The aim here is to find the biaxial strain in the (001) plane at which MgZn2O3 (Cmc2_1) has a mean nearest-neighbour distance of 1.945 Å, within 0.002 Å. The calculations use PET-MAD-S 1.6 in UPET 0.3.1. We only have calculations at -3, -1.5, 0, +1.5 and +3 %, so those are the settings to choose from.

At 0 %, the first result is 1.967 Å.

So far the result is too high. We know that stretching a crystal usually moves its atoms apart, so the search moves to -1.5 %. That run gives 1.955 Å.

A linear estimate from the last two runs points to about -2.8 %. We use -3 %, the closest setting available, and get 1.945 Å.

That result is within the tolerance, which ends the search.